### Searching among sheets that contain tantalum for a chosen ionisation energy

We now ask which of 10 sheets that contain tantalum has an ionisation energy of 6.1 eV, within 0.1 eV. The ionisation energy is calculated with PBE+D3(BJ) in VASP, one candidate at a time. Earlier calculations provide the band gap of every candidate, which we collect here.

```
candidate           form  band gap (eV)
TaIrS4      single layer          0.453
Ta2Se5      single layer          0.775
TaNbWS6     single layer          0.146
TaWS4       single layer          0.000
Ta2GaBiSe8  single layer          0.432
Ta2ZnS4     single layer          0.198
TaReS4      single layer          1.343
Ta2S5       single layer          0.252
Ta2Mo2O11       2 layers          2.678
TaVO5           2 layers          1.805
```

For sheets that contain tantalum, earlier results suggest a simple trend: the band gap and the ionisation energy tend to rise together, so a larger band gap mostly means a higher ionisation energy. We let this trend guide the search.

The first candidate is Ta2S5, and its ionisation energy comes out as 5.9 eV. This is too low, so we turn to a crystal with a larger band gap: Ta2GaBiSe8, whose band gap is 0.432 eV. It gives 5.6 eV. For Ta2GaBiSe8, the value went the wrong way, contrary to the rule of thumb. The band gap evidently does not decide everything, and the search goes on. We are below the target, and a crystal with a larger band gap comes next: Ta2Se5, at 0.775 eV. Its result is 6.1 eV. That matches the target of 6.1 eV, so this is the crystal we wanted, and the search is complete after three runs.